Which of 13 films with (11-20) faces has an ionisation energy of 5.344 eV, within 0.050 eV? The ionisation energy is calculated with HSE06@PBE in GPAW, one candidate at a time. Structures used here come from an earlier relaxation with PBEsol. The table lists the band gap of every candidate, taken from earlier calculations.

| candidate | crystal structure | film | band gap (eV) |
|---|---|---|---|
| Al5Ga3In2N10(11-20) | – | 8 Å, In at the surface | 2.461 |
| LiInAsCl(11-20) | R3m | 4.2 Å | 2.915 |
| SiC(11-20) | wurtzite | 4.6 Å, H-capped | 4.699 |
| InTlS2(11-20) | R-3m | 5.8 Å | 1.603 |
| Ge2TeS(11-20) | R3m | 8.0 Å | 1.200 |
| Al2InAsP2(11-20) | P3m1 | 6.0 Å | 1.112 |
| AlInAs2(11-20) | R3m | 6.2 Å | 0.925 |
| SnPbTeSe(11-20) | R3m | 4.4 Å | 1.512 |
| GaAlSb2(11-20) | R3m | 8.7 Å | 1.146 |
| MgCdSeS(11-20) | P3m1 | 8.3 Å | 3.257 |
| GaAlAs2(11-20) | R3m | 16.0 Å | 1.542 |
| AlGaSbAs(11-20) | – | 8 Å, Sb at the surface | 1.035 |
| AlInAsP(11-20) | R3m | 16.3 Å | 1.520 |

The candidates are films with (11-20) faces. Earlier results for films with (11-20) faces indicate that a larger band gap mostly comes with a higher ionisation energy, and this guides which candidate is tried. First candidate: GaAlSb2(11-20), giving 4.939 eV. Too low: the search moves to a larger band gap, choosing GaAlAs2(11-20) (1.542 eV). The result is 5.485 eV. A linear estimate through the last two points gives a band gap of about 1.440 eV, so SnPbTeSe(11-20), at 1.512 eV, is next. It yields 4.912 eV. This is too low, so a crystal with a larger band gap is next: AlInAsP(11-20), with 1.520 eV. It gives 5.351 eV. With this result the crystal meets the target of 5.344 eV, after four runs in all.